At which share of Zn replaced by Ca does the formation energy of Hf4Zn3SnO12 (Im-3) reach -2.6587 eV/atom, within 0.0400 eV/atom? We answer this with SevenNet-l3i5 calculations in SevenNet. Runs can be carried out only at 0, 33.3, 66.7 and 100 %, with no intermediate settings.

The first run, at 100 %, gives -3.1471 eV/atom. The first run used a setting at one end of the available range and gave a value below the target, so only settings on one side remain. The next run, at 33.3 %, gives -2.7516 eV/atom. Right direction, insufficient step: we continue to 0 % and obtain -2.5667 eV/atom. The target of -2.6587 eV/atom lies between the results for the neighbouring settings 0 % and 33.3 %, but neither is within the tolerance. The closest is 0 %, with -2.5667 eV/atom. Linear interpolation between the two places the target at about 17 %.